Problem: find the shear strain between [11-20] and [0001] for which the band gap of AlSb (wurtzite) is 1.429 eV, within 0.004 eV. Method: calculations with HSE06@PBE, carried out in GPAW 26.7.0. All crystal structures had first been relaxed with PBE, and the calculations start from these. The available settings are 0, +1.5, +3 and +4.5 %, and no other values can be run.

A first run is made at 0 %, and it gives 1.514 eV. Next comes +1.5 %, which gives 1.500 eV. It is chosen because the first run, made at the extreme setting, gave a value that was too high, so only settings on the opposite side are left to try. We are moving the right way but have not arrived yet, so we continue to +3 %. The result is 1.468 eV. From a straight line through the two latest points, the target should be near +4.8 %. At +4.5 %, the nearest possible setting, we get 1.429 eV. That result is close enough to 1.429 eV, and the search stops after four runs.